Question: which pressure gives LuYAl2O6 (I-42m) a lattice parameter a of 5.0698 Å, to within 0.0070 Å? Runs with UPET at the PET-OMat-S level settle it. We can run at 0, 5, 10, 15 and 20 GPa and at no other setting.

A first calculation at 0 GPa yields 5.2249 Å. Because pressure usually shortens the lattice parameters, a result that is too high points to 10 GPa. That run gives 5.1299 Å.

A straight line through the last two runs reaches the target near 16.3 GPa. The nearest available setting, 15 GPa, gives 5.0905 Å. Right direction, too short a step. Going on to 20 GPa gives 5.0549 Å. The target of 5.0698 Å falls between the results for 15 GPa and 20 GPa, two adjacent settings, and neither result is within tolerance. So no setting fits. The closest is 20 GPa (5.0549 Å), and a straight line between the two meets the target at roughly 17.9 GPa.